## Biaxial strain in the (001) plane and the volume per atom of SiGeSn2O8 (P2/m)

This search looked for the biaxial strain in the (001) plane that brought the volume per atom of SiGeSn2O8 (P2/m) to 10.486 Å³, within 0.010 Å³, using PET-MAD-S 1.6 calculations in UPET. The settings open to the runs were limited to 0, +0.75, +1.5 and +2.25 %.

At 0 %, the first result was 10.278 Å³. At this point the result was too low. It is known that stretching a crystal usually gives it more volume, so the search moved to +0.75 %. This gave 10.347 Å³. The straight line through the two latest points met the target at about +2.26 %. At +2.25 %, the nearest available setting, the result was 10.483 Å³. With 10.483 Å³ at +2.25 %, the target was met and the search stopped after three runs.

The following table records every run described above, in order of execution.

| strain (%) | volume per atom (Å³) |
|---|---|
| 0 | 10.278 |
| 0.75 | 10.347 |
| 2.25 | 10.483 |